# Search over pressure for a set volume per atom of NiCuRu (Imm2)

Aim: find the pressure at which NiCuRu (Imm2) has a volume per atom of 11.50 Å³ (tolerance 0.02 Å³). Method: r2SCAN, run in VASP 6.6.1. Only 0, 2.5, 5, 7.5 and 10 GPa can be run, and nothing else is available.

First run at 2.5 GPa: 11.83 Å³. The result is too high, and pressure lowers the volume per atom. Moved to 7.5 GPa accordingly, which gives 11.60 Å³. A straight line through the last two runs reaches the target at about 9.7 GPa. Nearest available setting is 10 GPa, which gives 11.49 Å³. That meets the target of 11.50 Å³ within tolerance. No further runs needed.

All runs described above are listed below in the order in which they were made.

\begin{tabular}{lr}
\hline
pressure (GPa) & volume per atom (Å³) \\
\hline
2.5 & 11.83 \\
7.5 & 11.60 \\
10 & 11.49 \\
\hline
\end{tabular}